The aim was to find, among 11 crystals that contain lead, a crystal with a maximum zone-centre phonon frequency without LO shift of 782.36 cm⁻¹ within 20.00 cm⁻¹. Calculations used PBEsol in the unnamed plane-wave code, one candidate after another.

We list below the bulk modulus of each candidate. The values come from earlier calculations.

<table>
<tr><th>candidate</th><th>structure</th><th>bulk modulus (GPa)</th></tr>
<tr><td>MgPbO3</td><td>R3c</td><td>126.9</td></tr>
<tr><td>TiRuPb2O6</td><td>P4/mmm</td><td>197.7</td></tr>
<tr><td>RuPbO3</td><td>cubic perovskite</td><td>189.6</td></tr>
<tr><td>ZnPbSeS</td><td>P4/mmm</td><td>63.0</td></tr>
<tr><td>SnPb2S3</td><td>P-3m1</td><td>59.8</td></tr>
<tr><td>Ti2Pb2O5</td><td>P4/mmm</td><td>118.6</td></tr>
<tr><td>SiGePb</td><td>C2/m</td><td>53.6</td></tr>
<tr><td>SrTi2PbO6</td><td>Pmm2</td><td>122.3</td></tr>
<tr><td>Ti3SnPb2O9</td><td>P-3m1</td><td>190.6</td></tr>
<tr><td>Ba2TiPbO6</td><td>Amm2</td><td>111.4</td></tr>
<tr><td>Si5Pb3</td><td>Pmm2</td><td>53.4</td></tr>
</table>

We guided the choice by a trend seen in earlier results for crystals that contain lead. Those with a higher bulk modulus mostly show a higher maximum zone-centre phonon frequency without LO shift.

The first calculation, for SrTi2PbO6, gives 717.62 cm⁻¹.

The result falls short of the target. MgPbO3, with its higher bulk modulus of 126.9 GPa, gives 563.17 cm⁻¹.

For MgPbO3, the value went the wrong way. The bulk modulus alone does not decide the result. To raise the result, we chose Ti3SnPb2O9, whose bulk modulus is higher (190.6 GPa). This gives 785.78 cm⁻¹.

The result is within the tolerance, so the search ends with this crystal after three runs.